Among 10 crystals that contain rubidium, one with an electronic permittivity of 2.449, within 0.070, is sought. Calculations use PBEsol in VASP, for one candidate at a time.

For each candidate, the band gap is known from earlier work. The table collects these results.

```
candidate           band gap (eV)
Rb6TeSe2 (Immm)              1.82
RbKPtCl6 (F-43m)             1.75
RbHf2GaO6 (P4/mmm)           1.65
CsRb5O6 (Imm2)               1.79
Rb3BrCl2 (P-3m1)             4.43
Rb4Br3F (Pm-3m)              3.97
RbYTe2 (R-3m)                1.16
Rb6Te2Se (Immm)              1.85
Rb2KTaO8 (I-42m)             3.15
Rb2TeCl6 (Fm-3m)             2.46
```

For crystals that contain rubidium, a larger band gap mostly goes with a lower electronic permittivity. The search uses this trend to pick candidates.

1. CsRb5O6 is calculated first. It gives 2.868.
2. Too high. The next candidate should have a larger band gap. Rb6Te2Se, at 1.85 eV, gives 3.495.
3. The calculation for Rb6Te2Se moved away from the target. So the rule based on the band gap does not always hold. The search proceeds. Since the result is too high, Rb2TeCl6 comes next. Its band gap of 2.46 eV is larger. The calculation gives 3.433.
4. The value exceeds the target. A larger band gap is called for. Rb2KTaO8 has 3.15 eV and gives 2.773.
5. This is too high. So a crystal with a larger band gap is next: Rb4Br3F, with a band gap of 3.97 eV. It gives 2.445.

This crystal meets the target of 2.449. No more candidates need testing.